At which share of In replaced by Ga does the bulk modulus of InAs (zinc blende) come to 63.59 GPa? The tolerance is 0.70 GPa. Runs are done with PBEsol in VASP 6.6.1. The available settings are 0, 25, 50, 75 and 100 %. No others can be run.

The search starts at 25 %, which gives 58.41 GPa. The value lies below the target. A second run at 0 % should show the direction. It gives 55.86 GPa.

The last two points on a straight line give about 76 % for the target. The run goes to 75 %, the nearest option, and gives 63.73 GPa. The value is within the tolerance. The target was 63.59 GPa. Runs made: three runs.